The task is to find the strain along [100] under uniaxial stress that gives FeNi (P4/mmm) a transverse strain of 0.8 %, to within 0.1 %. The runs use r2SCAN in VASP. Calculations are available only at the following settings: -3, -1.5, +1.5 and +3 %.

The first run, at -1.5 %, gives 0.4 %. The value so far is too low. Since a crystal that is stretched in one direction usually shrinks across it, the next run moves to -3 %, which gives 0.8 %. That falls within the tolerance, which ends the search. It took two runs in total.